We look among 13 crystals that contain antimony for a minimum direct gap of 3.15 eV, within 0.03 eV. The minimum direct gap is computed for a single candidate at a time, using rev-vdW-DF2 in VASP.

The formation energy of every candidate is already known from earlier calculations. Here they are.

```
candidate     structure  formation energy (eV/atom)
Sc2GeSb2S7        P-3m1                       −1.03
Sn2BiSb3Te8          Pm                       −0.20
GeSb2S4             R3m                       −0.33
SbTeCl           P6_3mc                       −0.53
Ge2BiSb3S8          R3m                       −0.35
CuSn2SbCl8         P4mm                       −0.78
GeBiSbSe4            Cm                       −0.29
BiSb3Te3S3           Cm                       −0.28
InGe2SbS5          P3m1                       −0.44
Ge2Sb2Se2S3        P3m1                       −0.31
Ge3Sb2O9         P6_3/m                       −1.66
Sc3GeSbSe7         P3m1                       −1.15
Bi3SbTeSe3S2         Cm                       −0.37
```

Among crystals that contain antimony, a higher formation energy mostly goes with a smaller minimum direct gap, according to earlier results. The search uses this to pick the next candidate. For CuSn2SbCl8, the first candidate, the minimum direct gap is 0.46 eV. That falls short. Next is Ge3Sb2O9, whose formation energy is lower at −1.66 eV/atom. The calculation yields 3.14 eV. That is close enough to 3.15 eV. The search among the crystals ends here.